Calculations (PBEsol, Quantum ESPRESSO) are used to find at which pressure the mean nearest-neighbour distance of Li2TaNbO6 (R3) equals 1.9089 Å, to within 0.0020 Å. No settings other than 0, 3, 6, 9 and 12 GPa can be run.

The first run is made at 0 GPa. Result: 1.9473 Å. The value so far is too high. Since pressure usually brings the atoms closer together, the next setting was taken on the side this indicates: 3 GPa, which gave 1.9352 Å. A straight line through the last two runs reaches the target at about 9.5 GPa. The nearest available setting, 9 GPa, gives 1.9162 Å. The last two runs, joined by a straight line, put the target near 11.3 GPa. At 12 GPa, the nearest available setting, 1.9083 Å is obtained. This meets the target of 1.9089 Å within the tolerance. No further runs were made.

The runs are summarised in the following table, in order of execution.

| pressure (GPa) | mean nearest-neighbour distance (Å) |
|---|---|
| 0 | 1.9473 |
| 3 | 1.9352 |
| 9 | 1.9162 |
| 12 | 1.9083 |